## Finding a wanted density among crystals that contain selenium

We search 12 crystals that contain selenium for one with a density of 5.997 g/cm³, within 0.100 g/cm³. Each candidate is calculated in turn with PBE in GPAW 26.7.0.

For guidance, the table below gives the known mean atomic mass of each candidate.

| candidate | structure | mean atomic mass (u) |
|---|---|---|
| HfMoSe4 | P4/mmm | 98.4 |
| Ga2Au2SeS3 | Pm | 88.6 |
| Cd6SeS5 | C2/m | 76.1 |
| HgSnPb4Se6 | P-3m1 | 135.2 |
| LiInSe2 | R3m | 69.9 |
| InAuSeS | R3m | 105.7 |
| TiMoSe2 | P-3m1 | 75.4 |
| Hf2SeN | Pmm2 | 112.5 |
| Cd2SeSO8 | Amm2 | 38.7 |
| SnPb2Se3 | P-3m1 | 128.3 |
| Ge3SnSe4 | Cmmm | 81.6 |
| Mg3Te2Se | P-6m2 | 67.8 |

For crystals that contain selenium, earlier results suggest that the mean atomic mass and the density tend to rise together. That helps in choosing which candidate to try.

The search begins with Ga2Au2SeS3. Its calculated density is 7.564 g/cm³. The result is above the target. Next is Mg3Te2Se, with a lower mean atomic mass of 67.8 u, which gives 4.493 g/cm³. Linear estimation from the last two results points to a mean atomic mass of about 78.0 u. Next is Cd6SeS5, closest at 76.1 u, giving 5.985 g/cm³. This crystal meets the target of 5.997 g/cm³, so the search stops after three runs.